We search 11 sheets that contain nitrogen for a minimum direct gap of 1.77 eV, within 0.08 eV, with one rev-vdW-DF2 calculation in VASP 6.6.1 per candidate.

The mean nearest-neighbour distance of each candidate, known from earlier calculations, is listed below.

| candidate | form | mean nearest-neighbour distance (Å) |
|---|---|---|
| FeTe2C2N2 | single layer | 1.53 |
| InB2N3 | single layer | 1.57 |
| SnPbNF | single layer | 2.31 |
| Ge2BrN | single layer | 2.18 |
| MoBiN3 | single layer | 1.96 |
| B3P2N | single layer | 1.60 |
| B2AsN | single layer | 1.60 |
| BN | turned 180°, N over B | 1.45 |
| AgNO2 | single layer | 1.48 |
| AlPN2 | 2 layers | 1.72 |
| AsN | 2 layers | 1.91 |

The choice uses the trend found earlier for sheets that contain nitrogen: a larger mean nearest-neighbour distance mostly comes with a smaller minimum direct gap. The first candidate, B2AsN, gives 1.16 eV. Being too low, the result calls for a smaller mean nearest-neighbour distance. AgNO2, with 1.48 Å, gives 1.81 eV. This crystal matches the target of 1.77 eV within tolerance and is the one sought, found after two runs.